### Selecting a crystal from crystals of space group I422 by its formation energy

To find the crystal among 15 crystals of space group I422 whose formation energy is -0.35 eV/atom, within 0.07 eV/atom, the candidates were calculated one by one with Quantum ESPRESSO 7.5 at the PBE level.

The table below gives the volume per atom for each candidate, taken from earlier calculations.

```
candidate  volume per atom (Å³)
Zr4CoHg                    20.4
HgPdPb4                    27.0
LiInPt2F8                  12.9
TiFeSb4                    21.2
Hf4ZnSi                    19.3
Al4NiPt                    15.3
Zr4CoCu                    18.6
MnAl4Cu                    15.4
HgPtPb4                    27.0
NiHgPb4                    26.2
Al4CuRu                    15.5
LiCr2InF8                  12.2
AuRhPb4                    24.7
MnAl4Au                    16.4
Zr4CoAg                    19.8
```

For crystals of space group I422, earlier results indicate that a larger volume per atom usually goes together with a higher formation energy. This helped in deciding which candidate to try. Starting with Zr4CoHg, the formation energy comes out as -0.09 eV/atom. As this is too high, a crystal with a smaller volume per atom was needed, so Zr4CoCu (volume per atom of 18.6 Å³) came next and gave -0.18 eV/atom. From a linear estimate based on the last two results, the target lies at a volume per atom of about 15.2 Å³. I therefore chose Al4NiPt, the nearest remaining candidate with 15.3 Å³, which gives -0.57 eV/atom. A linear estimate from the last two results places the target near a volume per atom of 17.2 Å³. Among the candidates left, MnAl4Au is closest at 16.4 Å³, and its result is -0.16 eV/atom. Drawing a straight line through the last two results, the target would be reached at a volume per atom of about 15.9 Å³, so the nearest remaining candidate, Al4CuRu (15.5 Å³), was calculated next and gives -0.32 eV/atom. This is close enough to the target of -0.35 eV/atom, so this crystal is the one that was sought, found after five runs.